# Which of the crystals of three elements has the wanted minimum optical phonon frequency

Target: a minimum optical phonon frequency of 24.1 cm⁻¹, within 5.0 cm⁻¹. The candidates are 9 crystals of three elements. We run PBEsol calculations in GPAW, one crystal after another. The table below shows the bulk modulus for each candidate. These values come from earlier calculations.

```
candidate  structure  bulk modulus (GPa)
InAuTe2         P3m1               48.59
MgHg2Te3       I-4m2               39.85
ScAl3C3     P6_3/mmc              174.65
MgGeN2          P3m1              140.25
CdGeAs2        I-42d               61.88
Ta2NbP3        P-62m              210.74
HfTiB2        P4/mmm              180.03
AlCuIr          Pmmm              160.49
TaNbC2           P-6              262.60
```

Among crystals of three elements, a higher bulk modulus mostly goes with a higher minimum optical phonon frequency. This comes from earlier results. It helps us pick the next candidate.

For HfTiB2, the first candidate, we get 164.4 cm⁻¹. Above target. The next choice is MgHg2Te3, with a lower bulk modulus of 39.85 GPa. Its result is 21.9 cm⁻¹. This crystal matches the target within the tolerance. The search is done.